Which of 12 films with (11-20) faces has an ionisation energy of 6.28 eV, within 0.07 eV? The ionisation energy is calculated with LDA in VASP, one candidate at a time. The band gap of each candidate is known from earlier calculations and is listed below.

```
candidate          crystal structure   film  band gap (eV)
Zn4SeS3(11-20)                  P3m1  3.8 Å            3.0
ScInCdO4(11-20)                  R3m  3.4 Å            2.0
Cd2TeSe(11-20)                  P3m1  6.6 Å            1.7
MgHgS2(11-20)                    R3m  8.1 Å            1.7
ScAlCu2O4(11-20)               P-3m1  6.0 Å            1.8
B3SbAsP(11-20)                  P3m1  3.4 Å            1.2
MgHgSe2(11-20)                  P3m1  6.4 Å            1.6
Cd5Te4S(11-20)                   R3m  8.9 Å            1.4
ZnSiN2(11-20)                    R3m  9.1 Å            1.2
LiZnSb(11-20)                 P6_3mc  6.5 Å            0.3
AlIn4As2P3(11-20)                R3m  8.2 Å            1.1
CdHgSeS(11-20)                   R3m  8.4 Å            0.9
```

For films with (11-20) faces, earlier results link a larger band gap to a higher ionisation energy in most cases. The choice of the next candidate follows this trend.

Starting with ZnSiN2(11-20), the result is 5.64 eV. This is too low, so the next candidate has a larger band gap: ScInCdO4(11-20), at 2.0 eV. It gives 6.32 eV. This crystal meets the target of 6.28 eV within the tolerance and is the one that was looked for.